The question here is at which biaxial strain in the (11-20) plane the maximum zone-centre phonon frequency without LO shift of InAs (wurtzite) reaches 228.9 cm⁻¹, within 0.4 cm⁻¹. I answered it with GFN1-xTB calculations in tblite. Keep in mind that we can run it at -1, -0.5, 0, +0.5 and +1 %, and at no other setting.

The first setting tried was −0.5 %, and it gave 234.7 cm⁻¹.

That is too high, and from one run alone it isn't clear which way to go, so the second run was at +0.5 %. It gave 230.4 cm⁻¹.

A straight line through the last two runs reaches the target at about +0.85 %. The nearest setting available is +1 %, which gave 228.7 cm⁻¹.

This result is close enough to 228.9 cm⁻¹, so no further runs are needed. The search took three runs in total.